# Selection from crystals of space group R3m by band gap

Calculations with RPBE in SIESTA were used to find, among 8 crystals of space group R3m, one whose band gap is 2.403 eV, within 0.100 eV. One candidate was calculated at a time. Structural relaxation had been carried out beforehand with r2SCAN. For each candidate, the mean atomic mass, which was known beforehand, is given in the following table.

```
candidate  mean atomic mass (u)
ZrHf2GeO8                 54.07
CuSbTeSe                  97.97
NaNbO3                    32.78
In3Au2Pd                 140.80
HfNbCN                    74.35
AuSbTeSe                 131.33
ZrHf2SnO8                 57.91
AgSbTeSe                 109.05
```

The candidates were chosen with the help of earlier results for crystals of space group R3m, in which a higher mean atomic mass mostly goes together with a smaller band gap.

1. First, CuSbTeSe was calculated, with a result of 0.210 eV.
2. Too low a result was obtained, and the next candidate, NaNbO3, was picked for its lower mean atomic mass of 32.78 u. Its result is 2.361 eV.

With this value the target of 2.403 eV is reached within the tolerance, and this crystal was taken as the answer after two runs.